## Cs2SnCl6 (Fm-3m): adjusting the pressure to reach a given lattice parameter a

Using UPET 0.3.1 and PET-OMAD-S, we look for the pressure at which the calculated lattice parameter a of Cs2SnCl6 (Fm-3m) equals 9.6566 Å, allowing a deviation of 0.0400 Å. You are limited to the settings 0, 1.5, 3, 4.5 and 6 GPa, and no runs can be made at values in between.

We begin with a run at 1.5 GPa, which gives 10.0066 Å. Since the value is too high and pressure usually shortens the lattice parameters, there is no need to test settings on the other side. The next run, at 3 GPa, produces 9.8069 Å.

A linear estimate from the last two runs puts the target at roughly 4.1 GPa. The nearest setting available is 4.5 GPa, which gives 9.6629 Å. This lies within the tolerance of the target, so the search ends here.